Reaching a target in-plane stress in KTaO3 (cubic perovskite) by adjusting the biaxial strain in the (110) plane

For KTaO3 (cubic perovskite), the aim is an in-plane stress of -4.186 GPa, within 0.900 GPa. The biaxial strain in the (110) plane is varied, and each setting is calculated with HSE06 in VASP. Runs can be carried out at -2, -1, +1 and +2 %, and at no other setting.

The initial run is made at +2 % and gives 7.969 GPa. So far the value is too high. The relevant fact is that more stretching needs more tensile stress. Accordingly, +1 % is tried next. Its result is 4.136 GPa.

A linear estimate from the last two results points to about -1.2 %. The closest setting that can be used is -1 %. It yields -4.496 GPa. With this value the target is reached within the tolerance. The search is complete.

Table 1 gathers the runs described in this section. Each row corresponds to one run, in the order performed.

| strain (%) | in-plane stress (GPa) |
|---|---|
| 2 | 7.969 |
| 1 | 4.136 |
| -1 | -4.496 |